### Strain along [010] under uniaxial stress as a handle on the uniaxial stress of Si5GeN8 (Pm)

Which strain along [010] under uniaxial stress gives Si5GeN8 (Pm) a uniaxial stress of -4.996 GPa, within 0.900 GPa? Calculations with GFN1-xTB in tblite 0.8.0 will tell us. Our options for the calculation are -3, -1.5, +1.5 and +3 %. Any answer has to be one of these.

First we try +1.5 %, which gives 4.559 GPa. We are too high at this point. The physics helps here: more stretching needs more tensile stress. So we move to -1.5 %, and that gives -4.819 GPa. Here the result is inside the tolerance, and the search is done after two runs.